### Finding the biaxial strain in the (10-10) plane that gives Ga2AsN (P3m1) a target density

Target: a density of 5.51 g/cm³ for Ga2AsN (P3m1), to within 0.01 g/cm³, by varying the biaxial strain in the (10-10) plane. Calculations were done with PBE in VASP. The settings open to us are limited to -1, -0.5, 0, +0.5 and +1 %.

The run at 0 % comes out at 5.45 g/cm³. The current value is too low. As stretching a crystal usually lowers its density, -1 % is the sensible next step, and it gives 5.51 g/cm³. That meets the tolerance, and the search finishes after two runs.